**Which of the crystals of space group C2/m that contain oxygen reaches the wanted band gap?**

We search 16 crystals of space group C2/m that contain oxygen for one with a band gap of 3.52 eV, within 0.10 eV, and calculate each candidate in turn with PBE in VASP 6.6.1.

We start from the formation energy of each candidate, which earlier calculations provide. These values appear in the table below.

| candidate | formation energy (eV/atom) |
|---|---|
| Co2PdPtO4 | -0.861 |
| Cr2FeAuO4 | -1.298 |
| ScTaO4 | -3.202 |
| Y6TaNbO14 | -3.408 |
| Sr2RuSnO6 | -1.965 |
| BaAu2PbO4 | -1.058 |
| LaLuCu2O4 | -2.385 |
| Cd2P2O7 | -1.914 |
| VO2 | -2.393 |
| Cd3CuO4 | -0.795 |
| Zn2Al2GaInO8 | -2.093 |
| V2Zn2O7 | -2.033 |
| MnFeS2O8 | -1.341 |
| Ca2SnTeO6 | -1.979 |
| Na2IrO3 | -1.207 |
| Cd2SeSO8 | -1.111 |

Earlier results for crystals of space group C2/m that contain oxygen suggest a rule of thumb. If the formation energy is higher, the band gap is mostly smaller, and this steers the search.

The first candidate is V2Zn2O7, and its band gap comes out as 2.23 eV.

We need a higher result, so we take LaLuCu2O4, with a lower formation energy of -2.385 eV/atom. The calculation gives 2.50 eV.

Since the value is too low, we try ScTaO4, which has a lower formation energy (-3.202 eV/atom). It gives 3.56 eV.

The search therefore ends with this crystal as the one we are looking for.